### A target maximum gap near the Fermi level among bismuth-doped crystals

We seek a crystal with a maximum gap near the Fermi level of 1.38 eV, within 0.08 eV, among 12 bismuth-doped crystals. Each candidate is calculated in turn with r2SCAN, using the unnamed plane-wave code. For each candidate, earlier calculations provide the change in volume per atom. They are summarised below.

| candidate | crystal structure | defect | change in volume (%) |
|---|---|---|---|
| GaP | zinc blende | Bi-doped, cell of 32 atoms | 2.88 |
| BeCdGe2As4 | I-4 | Bi-doped, cell of 40 atoms | 2.27 |
| Si3GeO8 | P2/m | Bi-doped, cell of 48 atoms | 5.09 |
| Sb4Te4SeS | P1 | Bi-doped, cell of 30 atoms | −0.87 |
| ZnTe | wurtzite | Bi-doped, cell of 36 atoms | 2.98 |
| MgPbTeSe | R3m | Bi-doped, cell of 28 atoms | 0.10 |
| Ca2Nb2O7 | Fd-3m | Bi-doped, cell of 44 atoms | 0.60 |
| ZnAg2I4 | Pmn2_1 | Bi-doped, cell of 28 atoms | 1.87 |
| SiO2 | C2/c | Bi-doped, cell of 24 atoms | 4.66 |
| In2S3 | R-3c | Bi-doped, cell of 40 atoms | 1.50 |
| IrSnSe | P2_1/c | Bi-doped, cell of 36 atoms | 0.71 |
| Ag3AsS4 | Pmn2_1 | Bi-doped, cell of 32 atoms | 2.57 |

Earlier results for bismuth-doped crystals show that a larger change in volume per atom mostly goes with a larger maximum gap near the Fermi level. This trend guides the choice of candidates. The calculation begins with Bi-doped In2S3 and yields 0.98 eV. The result is below the target. Moving to a larger change in volume per atom leads to Bi-doped BeCdGe2As4, whose change in volume per atom is 2.27 %. The calculation gives 0.20 eV. Contrary to the expected trend, Bi-doped BeCdGe2As4 takes the value further from the target. This shows that the change in volume per atom is not the only factor. The search continues. Since the result is too low, a candidate with a larger change in volume per atom is chosen. Bi-doped SiO2 has a change in volume per atom of 4.66 % and gives 4.17 eV. A linear estimate from the last two results places the target near a change in volume per atom of 2.98 %. The closest remaining candidate is Bi-doped ZnTe, at 2.98 %. Its result is 1.33 eV. At 1.33 eV, the value for Bi-doped ZnTe is close enough to 1.38 eV. The search is complete after four runs.